Among 8 crystals of space group P-43m, we look for a volume per atom of 17.87 Å³. A deviation of up to 0.40 Å³ is accepted. Candidates are calculated one by one with PBEsol, using Quantum ESPRESSO 7.5.

The mean atomic mass is already known for each candidate. The table lists it.

| candidate | mean atomic mass (u) |
|---|---|
| TaNbTl6Se8 | 133.2 |
| In4Sb3As | 112.4 |
| In4Sb3N | 104.8 |
| Be4TeSe3 | 50.1 |
| Al4Sb3As | 68.5 |
| In4Sb3P | 106.9 |
| AlIn3Sb4 | 107.3 |
| AlIn3P4 | 61.9 |

In crystals of space group P-43m, mean atomic mass and volume per atom mostly rise together: a higher mean atomic mass goes with a larger volume per atom. Earlier results show this, and we use it here. For TaNbTl6Se8, the first candidate, the volume per atom is 29.62 Å³. Too high. We move to a lower mean atomic mass and pick Al4Sb3As, whose mean atomic mass is 68.5 u. This gives 27.48 Å³. This is too high. So the next crystal should have a lower mean atomic mass. We take Be4TeSe3, with mean atomic mass 50.1 u. It gives 18.12 Å³. So the search ends with this crystal, close enough to 17.87 Å³.